Our aim was to locate the thickness of a film with (001) faces at which Ta (bcc) has a mean nearest-neighbour distance of 2.763 Å, allowing a deviation of 0.002 Å, and we did this through a series of PBEsol calculations in VASP. The set of settings we were able to run comprises 6.6, 11.5, 16.4 and 21.3 Å and nothing else.

We began at 11.5 Å and obtained 2.785 Å. Since the value was above the target and one run alone gave no indication of direction, we tried 16.4 Å next and obtained 2.798 Å. That step was in the wrong direction, and turning to the other side at 6.6 Å gave 2.763 Å. Since this is within the tolerance, the search was complete.